Using r2SCAN in VASP 6.6.1, we searched for the strain along [100] under uniaxial stress giving a volume per atom of 13.54 Å³ for RhRu2 (Cmcm), to within 0.01 Å³. The search was limited to the settings for which runs were possible, namely -2.4, -1.6, -0.8 and 0 %.

Starting at -1.6 %, we obtained 13.49 Å³. The result so far was too low. It is known that stretching a crystal usually gives it more volume, so 0 % was chosen next and gave 13.60 Å³. From a straight line through the last two points, the target lay at about -0.87 %. The run at -0.8 %, the nearest setting, gave 13.55 Å³. This met the target of 13.54 Å³ within the tolerance after three runs in total.